# Tuning the band gap of HfSeS (single layer) by strain along a shortest lattice vector under uniaxial stress

The goal is a band gap of 1.29 eV for HfSeS (single layer), within 0.02 eV. We vary the strain along a shortest lattice vector under uniaxial stress and calculate with HSE06 in VASP 6.6.1. Before these calculations, all structures had been relaxed with LDA. Calculations are available only at -1.6, -0.8, 0, +0.8 and +1.6 %.

Run one uses 0 % and gives 1.38 eV. The result is too high. To find the direction, we run at +0.8 % and obtain 1.46 eV.

Drawing a straight line through the last two results points to about -0.90 %. At the nearest setting, -0.8 %, the result is 1.30 eV. This is within the tolerance of the target, so the search stops.

Below, the runs appear in the order in which they were carried out.

| strain (%) | band gap (eV) |
|---|---|
| 0 | 1.38 |
| 0.8 | 1.46 |
| -0.8 | 1.30 |